We ask what biaxial strain in the (110) plane brings the band gap of GaN (zinc blende) to 1.657 eV, allowing a deviation of 0.004 eV. The answer is sought through calculations with PBEsol+D3 in PySCF 2.15.1. The geometries on which these values rest were obtained earlier by relaxation with r2SCAN. Runs are possible at no settings other than -3, -2, -1 and 0 %, so the question can be answered only to within the spacing of this set.

A first calculation at 0 % yields 1.607 eV. Since the first run used a boundary setting and fell short of the target, there was no choice about the direction in which to proceed. The following run, with -1 %, gave 1.656 eV. The result falls within the tolerance of the target, and the search is complete after two runs.